We wish to determine the share of S replaced by Se for which Cd4TeS3 (Pmm2) has a mean nearest-neighbour distance of 2.6093 Å, allowing a tolerance of 0.0050 Å. Each trial is a calculation with PBE, carried out in VASP. Only the settings 0, 33.3, 66.7 and 100 % may be used for runs. Intermediate values are not accessible.

At 100 %, the initial run gives 2.7087 Å. The first run was made at the extreme setting, and the value obtained is too high. Only settings on one side remain, so 33.3 % is taken next. It gives 2.6213 Å. We have moved the right way but have not yet gone far enough. A run at 0 % gives 2.6090 Å. This agrees with the target within the tolerance, and the search concludes. Interpolated between the runs, the setting for exactly 2.6093 Å is about 0.8 %.